I look among 14 crystals of space group Amm2 for one with a density of 6.13 g/cm³, within 0.30 g/cm³. Each candidate is calculated separately with PBEsol in VASP. The mean atomic mass is known for all candidates. The table below shows it.

```
candidate    mean atomic mass (u)
Ti2TaNbSi8                     50
AlB3Sb4                        68
Co2PdPt3Si3                    99
Ba3SnO4                        74
ScSn2BiO6                      59
CsAg2IBrCl                     98
KScTi2O6                       28
TiNb2CN2                       46
AlAgTe2                        98
SrCaTi2O6                      32
PdPt3Si2                      125
TlSbF8                         48
LaZrCoAu                      122
Al3CoNi4Si2                    43
```

Earlier results for crystals of space group Amm2 show that those with a higher mean atomic mass mostly have a higher density. I use this to choose the next candidate.

My first calculation is for TiNb2CN2, which gives 7.20 g/cm³. The result is above the target. I therefore choose SrCaTi2O6, with a lower mean atomic mass of 32 u, and get 4.54 g/cm³. A straight line through the last two results puts the target at a mean atomic mass of about 40 u. Of the candidates left, Al3CoNi4Si2 comes nearest (43 u), and it gives 6.36 g/cm³. So this crystal is the one I wanted, and I stop here.